Calculations with GFN1-xTB in tblite, made for one candidate at a time, are used to identify which of 13 crystals that contain chlorine has a volume per atom of 29.81 Å³, within 0.30 Å³.

Listed below is the mean atomic mass of each candidate, known before the search.

| candidate | structure | mean atomic mass (u) |
|---|---|---|
| Ag4Br3Cl | P-43m | 88.33 |
| MgAg6Cl8 | Fm-3m | 63.67 |
| Cu6BrCl5 | P31m | 53.20 |
| Cu2ICl | Pmc2_1 | 72.36 |
| Ag2BrCl | P3m1 | 82.77 |
| Ag3BrCl2 | Immm | 79.07 |
| Ag2BrCl | Fd-3m | 82.77 |
| LiAg3Cl4 | P-43m | 59.04 |
| ZnAg6Cl8 | Fm-3m | 66.41 |
| Cu6Br5Cl | P31m | 68.02 |
| Cu3AuCl4 | I4/mmm | 66.18 |
| LiAg3Br2Cl2 | P4mm | 70.16 |
| Ag2Cl3 | R-3c | 64.42 |

Guided by earlier results for crystals that contain chlorine, in which a higher mean atomic mass mostly came with a larger volume per atom, the search picks its candidates accordingly.

The first candidate is Cu6Br5Cl, with a calculated volume per atom of 23.87 Å³.

A higher mean atomic mass is needed after this low result, and Ag2BrCl (P3m1), at 82.77 u, is calculated next, giving 29.63 Å³.

That crystal meets the target of 29.81 Å³, and the search stops here.